The goal is a Fermi velocity of 4.065 ×10⁵ m/s for Fe2Co (Fmmm), give or take 0.004 ×10⁵ m/s. The question is what biaxial strain in the (010) plane gets there. We use LDA calculations in CP2K to find out. The crystal structures were relaxed beforehand with a different method, PBEsol. Runs were possible at a fixed set of settings only. These were -1.5, -0.75, 0, +0.75 and +1.5 %.

A first calculation at +1.5 % gives 4.090 ×10⁵ m/s. A value that is too high at an end of the range leaves just one direction to go. So the search moves to 0 %. This run gives 4.068 ×10⁵ m/s. The target is reached, and the search ends after two runs.